The question addressed here is the pressure needed for the lattice parameter a of SrLi2SiO4 (P3_121) to reach 4.96 Å within 0.01 Å. It is answered by rigid-ion Morse calculations run in LAMMPS 22 Jul 2025. Calculations are available only at 0, 5, 10 and 15 GPa.

At 0 GPa, the starting point, the value is 5.05 Å.

It is known that pressure usually shortens the lattice parameters. Given a result that is too high, the search continued with 5 GPa, which gave 4.96 Å. The value falls within the tolerance, which ends the search after two runs.